The aim here is to find the shear strain between [001] and [110] at which MgO (rock salt) attains a band gap of 5.73 eV, to within 0.01 eV. The answer comes from calculations with r2SCAN+D4, run in VASP. Within this study, a crystal can be computed at 0, +1.12, +2.25 and +3.38 % only.

The first run, at 0 %, gives 5.82 eV. With the extreme setting of the first run giving too high a result, every remaining candidate lay on a single side of it. Of these, +2.25 % was tried next, and the calculation returned 5.73 eV. This meets the target within the tolerance, and two runs were needed in all.